At which biaxial strain in the (100) plane does the effective electron mass of ZrHf3O8 (P-4m2) reach 0.915 mₑ, within 0.007 mₑ? Calculations with BLYP in VASP 6.6.1 answer this. All crystal structures had first been relaxed with PBEsol, and the calculations start from these. The available settings are -1.6, -0.8, 0, +0.8 and +1.6 %, and no other values can be run.

The first run, at 0 %, gives 0.979 mₑ. This is too high, and a single run does not show which way to go, so a second run is made at +0.8 %. It gives 1.013 mₑ.

A straight line through the last two runs reaches the target at about -1.51 %. The nearest available setting is -1.6 %, which gives 0.919 mₑ. That result is close enough to 0.915 mₑ, and the search stops after three runs.